At which biaxial strain in the (001) plane does the volume per atom of Pt2SiGe (Pmc2_1) come to 15.73 Å³, within 0.03 Å³? Calculations with PBEsol in GPAW answer this. Runs are available only at the following settings: -2, -1, 0, +1 and +2 %.

Starting at 0 %, the calculation gives 15.58 Å³. At this point the value is too low. We know that stretching a crystal usually gives it more volume. Following that, the next choice is +1 %, and the result is 15.72 Å³. This meets the target: +1 %, with 15.72 Å³.